## Screening of crystals that contain nickel for a target maximum atomic spin moment

We searched 9 crystals that contain nickel for a crystal whose maximum atomic spin moment equals 1.23 μB to within 0.08 μB, calculating one candidate at a time with BLYP in SIESTA 5.4.2. All crystal structures had been relaxed with PBEsol before these calculations.

Values of the density of states near the Fermi level from earlier calculations are given for all candidates in the table that follows.

| candidate | DOS within 0.2 eV of the Fermi level (states/eV per atom) |
|---|---|
| Ni3Pt (Cu3Au type) | 1.57 |
| MnFeNi5Pt (P4/mmm) | 0.74 |
| Co2NiRu (Cm) | 1.44 |
| MnCoNiPd (Pmm2) | 0.80 |
| FeNi3 (Cu3Au type) | 0.72 |
| Mn2CoNi (P4/mmm) | 0.85 |
| MnNi2Sn (Heusler) | 0.65 |
| FeCo2NiB2 (Fmm2) | 1.00 |
| Co6NiPt (P-6m2) | 0.69 |

Earlier results for crystals that contain nickel had shown a tendency for those with a higher density of states near the Fermi level to have a smaller maximum atomic spin moment, and the search made use of this.

The first candidate was Ni3Pt, for which the maximum atomic spin moment came out as 0.66 μB. The result was too low, so a crystal with a lower density of states near the Fermi level was chosen next: Co2NiRu, with a density of states near the Fermi level of 1.44 states/eV per atom. It gave 1.27 μB. With this result, the crystal that was looked for had been found.